The task: find one of 11 crystals of three elements whose maximum zone-centre phonon frequency without LO shift is 893.80 cm⁻¹, within 20.00 cm⁻¹. We calculate candidates one by one with optB88-vdW in SIESTA 5.4.2. Earlier work gives us the bulk modulus for all candidates. The table collects them.

| candidate | structure | bulk modulus (GPa) |
|---|---|---|
| GaInS2 | R3m | 30 |
| HfGeN2 | P4/mmm | 186 |
| ReTcO6 | P4/mmm | 230 |
| YAlN2 | P3m1 | 130 |
| Zn4TeSe3 | R3m | 60 |
| Y2InN3 | P-3m1 | 156 |
| LiMgSb | P4/nmm | 39 |
| Al3Sb2As | I-4m2 | 55 |
| Al4PN3 | Cm | 141 |
| ZrSnS4 | Imma | 41 |
| LiMgBi | P4/nmm | 35 |

The choice follows a trend from earlier results for crystals of three elements: a higher bulk modulus mostly comes with a higher maximum zone-centre phonon frequency without LO shift.

YAlN2 goes first. It gives 737.17 cm⁻¹. This is too low. So we pick a crystal with a higher bulk modulus: HfGeN2, with 186 GPa. It gives 400.72 cm⁻¹. Here the guide does not hold. HfGeN2 moves away from the target, so the bulk modulus is not the whole story. We go on. We need a higher value, so we move to a higher bulk modulus. ReTcO6 has 230 GPa and gives 889.61 cm⁻¹. This is the crystal we are looking for, so the search ends.